Density of states near the Fermi level of TiTa (CsCl type) as a function of thickness of a film with (110) faces

For TiTa (CsCl type), the density of states near the Fermi level is to be brought to 1.824 states/eV per atom within 0.010 states/eV per atom by choosing the thickness of a film with (110) faces. Runs use PBE in FLEUR MaX-R8.1. No setting other than 4.6, 6.9, 9.3 and 11.6 Å can be run.

A first run is made at 6.9 Å. It gives 1.659 states/eV per atom.

The value is below the target. With only one run the direction is unclear, so 11.6 Å is tried next, giving 1.822 states/eV per atom. That meets the target of 1.824 states/eV per atom within the tolerance, so no further runs are needed.